MoS2 (single layer): setting the minimum optical phonon frequency by way of the biaxial strain in its plane

Here the task is to find which biaxial strain in its plane gives MoS2 (single layer) a minimum optical phonon frequency of 283 cm⁻¹, within 1 cm⁻¹, and PBEsol calculations in SIESTA 5.4.2 do the work. Now, runs can be done at 0, +1, +2 and +4 %, but not at any other setting.

First we try 0 %. That gives 286 cm⁻¹. The first run lay at the limit of the available settings, and its value is too high. Of the settings left, +2 % is taken next. The result is 280 cm⁻¹. A straight line through the last two runs reaches the target at about +1.0 %. The nearest setting we can use is +1 %, and it gives 283 cm⁻¹. That result is within the tolerance, and the search ends.